Task: find the pressure at which MgGe2PbN4 (Cm) has a band gap of 1.106 eV (tolerance 0.010 eV). Calculations are run with PBE in VASP. Only the settings 0, 2.5, 5, 7.5 and 10 GPa are available for calculation.

The first run is made at 2.5 GPa. Result: 1.213 eV. Above target. To learn the direction, 5 GPa is tried next: 1.148 eV. A straight line through the last two runs reaches the target at about 6.6 GPa. The nearest available setting, 7.5 GPa, gives 1.102 eV. This is within the tolerance, and the search ends.